Selection from crystals that contain arsenic by band gap

The band gap was to come to 2.13 eV, within 0.20 eV, for one of 9 crystals that contain arsenic. The candidates were calculated singly with PBE0@PBE in GPAW. The structures used here came from an earlier relaxation with r2SCAN.

For all candidates the mean atomic mass was known in advance:

```
candidate           mean atomic mass (u)
AlIn3SbAsP2 (Cm)                      79
Ga6AsP5 (P3m1)                        54
K4ZnAsP (R3m)                         47
CsAsF6 (R-3)                          40
BaSrCd4As4 (P-3m1)                    97
Al2AsP (R3m)                          40
LiAsO3 (R-3)                          26
AlGa4Sb2As3 (Cm)                      77
Ga6As5P (P3m1)                        69
```

Among crystals that contain arsenic, earlier results had shown that the band gap was mostly smaller where the mean atomic mass was higher. The candidates were picked with this in mind. The calculation for BaSrCd4As4, taken first, gave 1.40 eV. The value was below the target. A lower mean atomic mass was needed, and AlIn3SbAsP2, at 79 u, gave 1.46 eV. Being too low, the result pointed to a lower mean atomic mass. AlGa4Sb2As3 (77 u) was calculated next and gave 1.63 eV. This was too low, so a crystal with a lower mean atomic mass came next: Ga6As5P, whose mean atomic mass was 69 u. It gave 2.02 eV. This crystal met the target within the tolerance, so the search ended here.